For Ta3VSe10 (Amm2), which pressure gives a lattice parameter c of 11.7748 Å, within 0.0100 Å? I find out by running r2SCAN calculations in VASP. Keep in mind that the calculations cover just 0, 0.5, 1 and 1.5 GPa. Values in between were not computed.

The first calculation is at 0.5 GPa. It gives 11.8026 Å.
The current result is too high. I use the fact that pressure usually shortens the lattice parameters to choose the side, and run 1.5 GPa. The result is 11.7079 Å.
By a straight line through the two most recent points, the target lies at about 0.79 GPa. At 1 GPa, the closest setting I can use, I get 11.7525 Å.
I have to stop without a setting that fits. 0.5 GPa and 1 GPa sit next to each other and bracket 11.7748 Å, but each result is outside the tolerance. Of the two, 1 GPa comes closest at 11.7525 Å. On a straight line between them, the target would be met at about 0.78 GPa.